Finding a match in formation energy among crystals of space group Pm

Here's a search through 17 crystals of space group Pm for a formation energy of −3.63 eV/atom (tolerance 0.07 eV/atom). Each formation energy is a PBEsol calculation in VASP, done one candidate at a time. The mean atomic mass is already known for every candidate:

```
candidate     mean atomic mass (u)
Ti2Ni2Si3Ge                  46.25
TiWSi2                       71.97
Ti2W2Si3Ge                   77.54
MgGa2In2CdO8                 45.27
Ni2Cu3AgSn2                  81.66
ZnCd2HgS4                    77.38
Cd2Ag4GeSnS8                 69.01
Co2Ni2SiGe                   55.99
Co2NiPtSi4                   60.50
Ni4SiSn3                     77.37
NaLaZn3CdP4                  59.43
GePb6C                      165.98
HfV3Si4                      55.46
Zr4GeSb7                    107.49
NbW2CN2                      83.44
GdY3Sc4O12                   39.79
Co2NiPd3Si3                  64.45
```

Looking at earlier results for crystals of space group Pm, those with a higher mean atomic mass tend to have a higher formation energy. I used that to pick candidates. The first candidate is Co2NiPd3Si3, and its formation energy comes out at −0.57 eV/atom. Too high. Moving to a lower mean atomic mass, the next candidate is GdY3Sc4O12 (39.79 u), which gives −3.66 eV/atom. This crystal fits −3.63 eV/atom, which means the search is over after two runs.